The question here is which of 13 films that contain tin has a surface energy of 1.76 J/m², within 0.06 J/m². The surface energy is calculated with LDA in VASP, one candidate at a time.

Earlier calculations provide the mean nearest-neighbour distance of each candidate, and we list these values here.

| candidate | crystal structure | film | mean nearest-neighbour distance (Å) |
|---|---|---|---|
| SiGeSnN4(010) | P2_1/m | 4.7 Å | 1.77 |
| SnSiO4(010) | Cmmm | 9.6 Å | 1.84 |
| Mg3Sn(0001) | P6_3/mmc | 10.3 Å | 3.06 |
| SnPbSb2(11-20) | R3m | 4.1 Å | 2.99 |
| NiSnSb2(11-20) | R3m | 6.3 Å | 2.56 |
| MgSnSeS(11-20) | R3m | 7.8 Å | 2.51 |
| LiCu2Sn(10-10) | P6_3/mmc | 7.3 Å | 2.43 |
| Li2AgSn(110) | Heusler | 6.7 Å | 2.67 |
| Pd2GeSn(100) | Pmn2_1 | 7.1 Å | 2.50 |
| Si2Sn(110) | I4_1/amd | 7.0 Å | 2.48 |
| HfSnS3(010) | Pnma | 5.5 Å | 2.44 |
| YSn3(111) | Cu3Au type | 10.6 Å | 3.11 |
| Ni3Sn(0001) | P6_3/mmc | 8.4 Å | 2.49 |

The choice is guided by a trend seen in earlier results for films that contain tin: a larger mean nearest-neighbour distance mostly comes with a lower surface energy.

The search opens with Pd2GeSn(100), whose surface energy is 1.38 J/m². Since the result is too low, we move to LiCu2Sn(10-10), whose mean nearest-neighbour distance of 2.43 Å is smaller. Its result is 1.72 J/m². This crystal is the one we were looking for, found after two runs.